**The pressure at which LiBO2 (P2_1/c) reaches a target mean nearest-neighbour distance**

At which pressure does the mean nearest-neighbour distance of LiBO2 (P2_1/c) come to 1.4846 Å, within 0.0008 Å? We determine this with PET-OMAD-S in UPET. Calculations are possible at 0, 2, 4 and 6 GPa and at no intermediate or further settings.

Our first run uses 0 GPa and returns 1.4987 Å. So far the result is too high, and pressure usually brings the atoms closer together. The search therefore continues with 4 GPa and obtains 1.4849 Å. This meets the target: at 4 GPa, the result is 1.4849 Å, after two runs in total.